The question is which of 12 crystals of space group Fm-3m has a density of 5.26 g/cm³, to within 0.40 g/cm³. To answer it, we calculate the density candidate by candidate, using PBE in VASP 6.6.1. The table below lists the mean atomic mass of each candidate, which we already know.

| candidate | mean atomic mass (u) |
|---|---|
| Sb3Se | 111.06 |
| Lu3Au | 180.47 |
| Li6NbBe2 | 16.95 |
| Ca6F | 37.07 |
| AlH7 | 4.25 |
| AsSe3 | 77.96 |
| Ni3O | 48.02 |
| GaS3 | 41.48 |
| TiBr3 | 71.89 |
| CuW3 | 153.77 |
| OsH6 | 28.04 |
| Rb2MgGaC6N6 | 26.32 |

For crystals of space group Fm-3m, a higher mean atomic mass mostly goes with a higher density, as earlier results show. That helps us decide which candidate to try. We begin with AsSe3, and the result is 6.41 g/cm³. Since the result is too high, the next candidate should have a lower mean atomic mass. We take TiBr3 (71.89 u) and get 5.38 g/cm³. That is the crystal we wanted. The search ends here.